Our question is this: which share of Ga replaced by Al brings the lattice parameter a of GaInO3 (P6_3/mmc) to 3.3458 Å, to within 0.0010 Å? To find out, we run calculations with MACE-MPA-0+D3(BJ) in MACE. The available settings are 0, 7.14, 12.5 and 25 %, and runs can only be done at these values.

The calculation at 0 % comes first and gives 3.3522 Å. Here is what we know so far: the first run used the end of the range, and its value is too high. The remaining settings all lie on one side of it. Trying 12.5 % next, we get 3.3412 Å. A linear estimate based on the last two runs points to about 7.3 %. At 7.14 %, the nearest available setting, the result is 3.3459 Å. This falls within the tolerance, so the search is finished.